For SiSn (Cm), at which biaxial strain in the (100) plane does the mean nearest-neighbour distance come to 2.501 Å within 0.002 Å? This is settled by PBEsol calculations in VASP. We can run at -2, -1, 0, +1 and +2 % and at no other settings.

The first run, at 0 %, gives 2.480 Å. Current result too low. Physically, stretching a crystal usually moves its atoms apart. That points towards +2 %, which returns 2.501 Å. That is near enough to 2.501 Å. Search finished after two runs.